Finding the share of Al replaced by Ga at which Al3InO6 (R3) reaches a target lattice parameter a

The question is at which share of Al replaced by Ga the lattice parameter a of Al3InO6 (R3) reaches 5.1920 Å, within 0.0090 Å. This can be answered with calculations using PBE in the unnamed code. The set of settings is fixed at 0, 33.3, 66.7 and 100 %, and runs outside that set are not possible.

Starting at 0 %, the calculation gives 5.0045 Å. The first run used a setting at one end of the range, and its value came out too low. That leaves only the settings on one side, so the next run uses 66.7 %. It gives 5.1272 Å. That moved in the right direction but not far enough. Going further, to 100 %, gives 5.1895 Å. That is within tolerance of the target, so the search stops here.